We look among 12 crystals that contain gallium for one whose maximum zone-centre phonon frequency without LO shift equals 699.74 cm⁻¹ to within 20.00 cm⁻¹. Each candidate in turn receives a SevenNet-0+D3(BJ) calculation in SevenNet. The starting point is the bulk modulus of each candidate, which earlier calculations supply as follows.

| candidate | bulk modulus (GPa) |
|---|---|
| Al2GaInSe6 (R3) | 77.7 |
| Ga7InSe7S (P3m1) | 32.1 |
| Ca3Ga2Cl2O5 (I4/mmm) | 82.8 |
| GaInSeS2 (Cmc2_1) | 32.5 |
| GaIn4Sb3As2 (Cm) | 45.2 |
| Ga3InSe2S2 (Pm) | 29.2 |
| LaYAlGaO6 (R3) | 163.8 |
| Ga2InN3 (Immm) | 204.7 |
| Sc6GaN7 (Immm) | 214.3 |
| Al2Ga2InP5 (Imm2) | 81.8 |
| AlGa3In2N6 (P3m1) | 168.9 |
| GaInS2 (P-6m2) | 37.0 |

Earlier results for crystals that contain gallium show that those with a higher bulk modulus mostly have a higher maximum zone-centre phonon frequency without LO shift. This guides the choice of candidates.

A first calculation, for GaInS2, returns 319.91 cm⁻¹. Since the result falls short of the target, the next candidate has a higher bulk modulus. We take AlGa3In2N6 (168.9 GPa) and find 728.92 cm⁻¹. A straight line through the last two results puts the target at a bulk modulus of about 159.5 GPa. Among the remaining candidates, LaYAlGaO6 comes nearest (163.8 GPa), and it gives 712.64 cm⁻¹. This is the crystal the search looks for, and the search ends after three runs.